At which pressure does the band gap of SiO2 (rutile) come to 5.701 eV, within 0.040 eV? We answer this with LDA calculations in FLEUR. The geometries come from an earlier relaxation with PBEsol. We can only run the calculation at 0, 2, 4 and 8 GPa.

The first run, at 0 GPa, gives 5.367 eV. A first run at the outermost setting gave a value that was too low. The only way to go from there is toward the other end, so we tried 4 GPa next and got 5.574 eV. The linear estimate from the last two runs is about 6.5 GPa. The nearest setting we can use is 8 GPa, and it gives 5.777 eV. Between 4 GPa and 8 GPa the result crosses the target of 5.701 eV, but there is no setting between them to try, and neither result is within the tolerance. The best we have is 8 GPa, at 5.777 eV. A linear estimate puts the crossing near 6.5 GPa.